Setting the lattice parameter a of Na3LiZn2S4 (Imm2) by varying the pressure

For Na3LiZn2S4 (Imm2), we look for the pressure that brings the lattice parameter a to 3.6014 Å, within 0.0100 Å. The runs are done with PBEsol in GPAW 26.7.0. Runs can only be done at 0, 5, 10 and 20 GPa. Nothing in between is available.

Starting at 0 GPa, the calculation returns 3.8818 Å. The value so far is too high. Since pressure usually shortens the lattice parameters, the next run moves to 5 GPa, which gives 3.7756 Å.

Joining the last two results by a straight line gives about 13.2 GPa for the target. At 10 GPa, the nearest setting, the result is 3.7022 Å. From a linear estimate through the last two points, the target lies near 16.9 GPa. The closest available setting, 20 GPa, yields 3.5977 Å. This meets the tolerance, which ends the search after four runs.